### ZnGeSeC (I2_12_12_1): finding the biaxial strain in the (100) plane that gives the wanted volume per atom

Our target is a volume per atom of 17.07 Å³ for ZnGeSeC (I2_12_12_1), within 0.03 Å³. We vary the biaxial strain in the (100) plane and calculate each setting with PBEsol in SIESTA. At present the workflow accepts just the settings 0, +1.5, +3 and +4.5 %.

The first result is 16.86 Å³, at 0 %. The result so far is too low. Since stretching a crystal usually gives it more volume, the search moves to +3 %, which gives 17.24 Å³. By a linear estimate, the target lies at about +1.7 %. The run at +1.5 %, the nearest available setting, gives 17.06 Å³. The result matches 17.07 Å³ within the tolerance, and the search stops after three runs.